Which of 14 films with (100) faces has an ionisation energy of 4.1 eV, within 0.2 eV? We answer this by calculating the ionisation energy of one candidate after another with LDA in VASP 6.6.1. Structural relaxation had been carried out with PBEsol before the present calculations.

Earlier calculations provide the band gap of each candidate, listed as follows.

| candidate | crystal structure | film | band gap (eV) |
|---|---|---|---|
| RbLiSe(100) | P4/nmm | 11.4 Å | 1.9 |
| Al2O3(100) | C2/m | 11.5 Å | 4.4 |
| AlNO4(100) | P2_1 | 7.8 Å | 2.1 |
| GeSn2C(100) | Pmn2_1 | 7.8 Å | 0.3 |
| Al2AsP(100) | Pmn2_1 | 5.9 Å | 0.3 |
| Zn3SeS2(100) | Imm2 | 7.7 Å | 2.2 |
| Al5As4P(100) | Imm2 | 4.0 Å | 1.9 |
| Y2TeO2(100) | I4/mmm | 7.8 Å | 0.8 |
| BaIF(100) | P4/nmm | 13.8 Å | 3.7 |
| Ga3AsP2(100) | I-4m2 | 7.8 Å | 0.9 |
| MgTa2O6(100) | P4_2/mnm | 9.5 Å | 3.3 |
| ThHfAg2P2O2(100) | – | 8 Å, Hf at the surface | 0.2 |
| SiGeN2O(100) | P2_1 | 19.2 Å | 2.9 |
| SiO2(100) | P4_12_12 | 7.5 Å | 5.4 |

Earlier results for films with (100) faces link a larger band gap to a higher ionisation energy in most cases, and the candidates are chosen accordingly.

1. We start with MgTa2O6(100), which gives 8.4 eV.
2. Being above the target, the result calls for a smaller band gap. The next candidate, ThHfAg2P2O2(100) at 0.2 eV, gives 4.3 eV.

With a result matching 4.1 eV, this crystal is the one sought, identified after two runs.